## Target minimum direct gap of CaH2 (Pnma): scan over shear strain between [001] and [100]

The question was at which shear strain between [001] and [100] the minimum direct gap of CaH2 (Pnma) would come to 3.61 eV, with a tolerance of 0.01 eV. Calculations with vdW-DF-C09 in SIESTA were used to answer it. The available settings were 0, +2.25, +4.5 and +6.75 %, and no runs were made at other values.

Starting at 0 %, the calculation returned 3.75 eV.

The first result, obtained at the end of the available range, was too high. Only one direction was left to search, and +2.25 % was tried next. It gave 3.72 eV.

Going further in the same direction, we ran the calculation at +4.5 % and obtained 3.67 eV.

The last two runs, joined by a straight line, pointed to about +7.2 %. The next run was therefore made at +6.75 %, the nearest available setting, and gave 3.62 eV.

With this result inside the tolerance, the search was complete after four runs.